## TaCuS3 (Pnma): finding the biaxial strain in the (001) plane that gives a target mean nearest-neighbour distance

At which biaxial strain in the (001) plane does the mean nearest-neighbour distance of TaCuS3 (Pnma) come to 2.2779 Å, within 0.0006 Å? We answered this with PBEsol calculations in GPAW 26.7.0. Only -2, -1, 0, +1 and +2 % are available as settings for the runs.

The run at +2 % gives 2.2792 Å. It is known that stretching a crystal usually moves its atoms apart. The result so far was too high, so the next setting was 0 %. This gave 2.2713 Å. Between 0 % and +2 % the result crosses the target, so the next setting is +1 %. It gives 2.2763 Å. Neither +1 % nor +2 % gives a result within the tolerance, although the two settings are neighbours and the target of 2.2779 Å lies between their results. The best result is 2.2792 Å, for +2 %. A straight line through both results reaches the target at roughly +1.6 %.